We are looking for an effective electron mass of 1.6 mₑ, within 0.1 mₑ, among 12 crystals that contain zirconium. The effective electron mass is calculated for one crystal at a time, with mBJ in VASP. The structures used here were relaxed beforehand with PBE. We start from the minimum direct gap of the candidates, which earlier calculations provide:

\begin{tabular}{lrr}
\hline
candidate & structure & minimum direct gap (eV) \\
\hline
ZrSiN2O & Cm & 3.85 \\
ZrTiGe2O6 & P4/mmm & 2.49 \\
LiZr2PO6 & P4/mmm & 1.23 \\
MgZr2ZnO6 & R3 & 5.37 \\
Zr2HfGeO8 & Pmm2 & 2.24 \\
ZrAl2PbO6 & I-42m & 3.31 \\
ZrO2 & P4\_2/nmc & 5.03 \\
Sr3Zr2HfO9 & P4/mmm & 4.78 \\
ZrSi2O6 & C222 & 6.36 \\
Sc2ZrPbO6 & P4/mmm & 1.82 \\
ZrHfO4 & Cmmm & 4.63 \\
LiZr2AsO6 & P4/mmm & 1.86 \\
\hline
\end{tabular}

Earlier results for crystals that contain zirconium show that those with a larger minimum direct gap mostly have a larger effective electron mass. We use this to guide the choice.

1. Our first calculation is for ZrO2, and it gives an effective electron mass of 1.0 mₑ.
2. Since the result is too low, MgZr2ZnO6 comes next. Its minimum direct gap of 5.37 eV is larger. The calculation gives 1.6 mₑ.

So this crystal is the one we were looking for.